We determine the biaxial strain in the (110) plane at which InP (zinc blende) has a mean nearest-neighbour distance of 2.5457 Å. The tolerance is 0.0020 Å. Calculations use PET-MAD-S 1.6 as implemented in UPET. Calculations are available only at -2.25, -1.5, -0.75 and 0 %.

The initial setting is 0 %. It yields 2.5560 Å. The current result is too high. It is known that stretching a crystal usually moves its atoms apart. This points to -1.5 %, which yields 2.5339 Å. A linear estimate places the target near -0.70 %. The closest available setting is -0.75 %. The run gives 2.5449 Å. It matches 2.5457 Å within the tolerance. The search ends after three runs.